## Searching crystals that contain vanadium for a given formation energy

Problem: which of the 16 crystals that contain vanadium has a formation energy of -0.5550 eV/atom, to within 0.0600 eV/atom? The formation energy is calculated with PET-OMat-S in UPET, one candidate at a time.

The following table lists the mean nearest-neighbour distance for each candidate, taken from earlier calculations.

| candidate | structure | mean nearest-neighbour distance (Å) |
|---|---|---|
| Ta5VC6 | C2/m | 2.2027 |
| VCr3N4 | Pmmm | 2.0484 |
| V4Ge5Sn | Imm2 | 2.5333 |
| HfV3 | P4/mmm | 2.6576 |
| MgVPBr | P4/mmm | 2.5984 |
| V4C3N | Pm-3m | 2.0763 |
| VCo4Ni5 | P4/mmm | 2.4464 |
| V6BiSb | P-6m2 | 2.5821 |
| Ti2VSi5Ge | I4mm | 2.6280 |
| VMoN2 | P6_3/mmc | 2.1224 |
| TiVMnFe | P4mm | 2.5028 |
| V4Si7Ge | C2 | 2.4707 |
| Hf2NbVN4 | Cm | 2.1367 |
| Nb3V | Pmma | 2.7281 |
| Sc2VS4Cl2 | I4/mmm | 2.3937 |
| NbV2B3 | I4/mmm | 2.1400 |

Earlier results for crystals that contain vanadium show that those with a larger mean nearest-neighbour distance mostly have a higher formation energy. This guides the choice.

First, HfV3: 0.0843 eV/atom. The result is too high, so a crystal with a smaller mean nearest-neighbour distance comes next: VCo4Ni5, with a mean nearest-neighbour distance of 2.4464 Å. It gives 0.0760 eV/atom. Since the value exceeds the target, we choose a smaller mean nearest-neighbour distance: NbV2B3 (2.1400 Å), which gives -0.4233 eV/atom. From the last two results, a straight line places the target at about 2.0592 Å in mean nearest-neighbour distance. We take VCr3N4 (2.0484 Å) and obtain -0.5907 eV/atom. That matches the target within the tolerance, and the search is complete after four runs.